Selecting sheets that contain hafnium by effective electron mass

Which of 9 sheets that contain hafnium has an effective electron mass of 0.30 mₑ, within 0.01 mₑ? The effective electron mass is calculated with PBE+D3(BJ) in VASP 6.6.1, one candidate at a time. The following values of band gap come from earlier calculations on the candidates.

| candidate | form | band gap (eV) |
|---|---|---|
| ZrHf3Se7S | 2 layers | 0.4 |
| HfSn2S6 | single layer | 1.0 |
| HfSe2 | 4 layers | 0.4 |
| Hf3TeSe5 | single layer | 0.3 |
| ZrHf2TiBr4N4 | single layer | 1.4 |
| Hf2Sn2Se5S3 | single layer | 0.9 |
| HfS3 | 2 layers | 1.0 |
| Hf2SnSe3S3 | single layer | 0.4 |
| ZrHf2S6 | 2 layers | 1.1 |

Within sheets that contain hafnium, earlier data link a larger band gap with a larger effective electron mass in most cases. This guides the choice, and the rule is not applied beyond sheets that contain hafnium. First candidate: HfSe2, giving 0.33 mₑ. Above target, so a smaller band gap is needed. Hf3TeSe5, at 0.3 eV, gives 0.29 mₑ. The search stops here, since this crystal meets the target. Total: two runs.